At what pressure does LiGa2Ir (Heusler) have a Grüneisen parameter of 1.732, within 0.010? This is determined by calculation, using PBEsol in VASP. For this study, calculations are possible at 0, 3, 6, 9 and 12 GPa and at no other setting.

The first run, at 12 GPa, gives 1.687. The first result, taken at the end of the range, falls short of the target. That leaves settings on one side only, and 6 GPa is tried next, giving 1.768. A straight line through the last two runs suggests 8.7 GPa. The nearest setting that can be used is 9 GPa, giving 1.725. This meets the target of 1.732 within tolerance. The search is complete after three runs.